### Picking one of the crystals of three elements by its density

The task is to find which of 14 crystals of three elements has a density of 13.77 g/cm³, within 0.30 g/cm³. The density is calculated one candidate at a time with LDA in VASP.

The table below gives the mean atomic mass of each candidate, which was known in advance.

| candidate | structure | mean atomic mass (u) |
|---|---|---|
| SrPbH4 | P-6m2 | 50 |
| TiVSi2 | Cmmm | 39 |
| SnPbO3 | P4mm | 75 |
| PdRu2Si3 | P4mm | 65 |
| AgAu3Pb4 | R3m | 191 |
| In2SbN | P3m1 | 91 |
| BaCaH4 | P-6m2 | 30 |
| In2AsP | R3m | 84 |
| WTeSe | P-3m1 | 130 |
| TiNbCu4 | F-43m | 66 |
| GaIn3As4 | P-43m | 89 |
| MgCd3O4 | P3m1 | 53 |
| TaVN2 | P4/mmm | 65 |
| ZrPtGe2 | P4/nmm | 108 |

The choice is guided by earlier results for crystals of three elements: in those, a higher mean atomic mass mostly came with a higher density.

1. Starting with MgCd3O4, the calculated density is 6.01 g/cm³.
2. Since the value falls short, the next candidate is AgAu3Pb4, whose mean atomic mass of 191 u is higher. The result is 13.90 g/cm³.

This crystal is the answer, since its result is within the tolerance of the target.